Question: at what biaxial strain in the (0001) plane is the volume per atom of CoCuAgPd (P3m1) equal to 15.855 Å³, within 0.020 Å³? Method: EAM calculations with LAMMPS 22 Jul 2025. Only the settings 0, +0.8, +1.6 and +2.4 % are available for runs.

We start at 0 % and get 15.615 Å³. The current value is too low. Since stretching a crystal usually gives it more volume, we choose +0.8 %, and the result is 15.735 Å³. A linear estimate from the last two runs points to about +1.60 %, so we run at +1.6 %, the closest setting, and get 15.854 Å³. This is within the tolerance, so the search stops here.

All runs described so far are collected in the following table in the order of calculation.

```
strain (%)  volume per atom (Å³)
0                         15.615
0.8                       15.735
1.6                       15.854
```